Which of 9 point defects in crystals that contain oxygen has a change in volume per atom of 8.168 %, within 0.300 %? The change in volume per atom is calculated with PET-OMat-S in UPET, one candidate at a time.

For each candidate, the distance to the site's neighbours is known from earlier work. The table collects these results.

```
candidate,crystal structure,defect,mean distance to neighbours (Å)
GeSnO4,Cmmm,"Cl-doped, cell of 24 atoms",2.378
YBi2ClO4,P4/mmm,"Br-doped, cell of 32 atoms",3.658
LuYGa2O6,Imm2,16.7% Cl,2.667
Zn2Sn3O8,P6_3mc,"P-doped, cell of 26 atoms",2.519
Ta2NbSbO10,Cm,5% N,1.999
LiAuO,I4/mmm,12.5% Pb,2.566
LaAlO3,Imma,"Sn-doped, cell of 40 atoms",2.039
Sc2Ge2O7,C2/m,"B-doped, cell of 33 atoms",1.513
Na2HfZnO4,C2/m,25% La,2.368
```

Earlier work on point defects in crystals that contain oxygen shows a trend. A larger distance to the site's neighbours mostly comes with a larger change in volume per atom. The next candidate is chosen with this in mind. The first candidate is P-doped Zn2Sn3O8. Its change in volume per atom comes out at 2.485 %. The value falls short of the target. A larger distance to the site's neighbours is called for. LuYGa2O6 with 16.7% Cl has 2.667 Å and gives 23.037 %. The last two results define a straight line. It meets the target at a distance to the site's neighbours of about 2.560 Å. LiAuO with 12.5% Pb, at 2.566 Å, is nearest among those left. It yields 8.098 %. This meets the target of 8.168 %, so the search ends here.